Searching over the pressure to reach a target lattice parameter b for Fe2Co3Au3 (Pmmm)

The task was to find the pressure that brought the lattice parameter b of Fe2Co3Au3 (Pmmm) to 3.656 Å, within 0.006 Å. Each run was an EAM calculation done in LAMMPS. We could only run calculations at 0, 4, 8 and 16 GPa, so we limited the search to these settings.

As a starting point we chose 4 GPa. The result was 3.690 Å. At this point the value was too high. We knew that pressure usually shortens the lattice parameters, so we chose 8 GPa as the next setting, on the side that this pointed to. It gave 3.656 Å. This met the target of 3.656 Å within the tolerance, so we stopped.